Target: an elastic constant C12 of 158.90 GPa, within 7.00 GPa. The candidates are 10 crystals of space group R32. Their elastic constant C12 is calculated one by one with SevenNet-l3i5 in SevenNet 0.13.0. Earlier calculations give the volume per atom of each candidate. The table lists them.

| candidate | volume per atom (Å³) |
|---|---|
| La3AlO6 | 15.65 |
| VCr2N3 | 8.27 |
| VW2N3 | 9.90 |
| Li5Bi | 20.33 |
| ScAlO3 | 10.34 |
| ZnSiO3 | 9.22 |
| CuSnO3 | 11.73 |
| ScInO3 | 12.63 |
| Al2PbB2O7 | 14.51 |
| ScGaO3 | 11.02 |

The candidates are crystals of space group R32. For such crystals of space group R32, earlier results link a larger volume per atom with a lower elastic constant C12 in most cases. The choice relies on this link. The search starts with VCr2N3. The result is 285.77 GPa. The result is too high. Next comes Al2PbB2O7, with a larger volume per atom of 14.51 Å³. Its value is 60.71 GPa. Linear estimate: the target lies at a volume per atom of about 11.79 Å³. Among those left, CuSnO3 is closest, with 11.73 Å³. It gives 163.43 GPa. Result for CuSnO3: 163.43 GPa. It meets the target. The search needed three runs.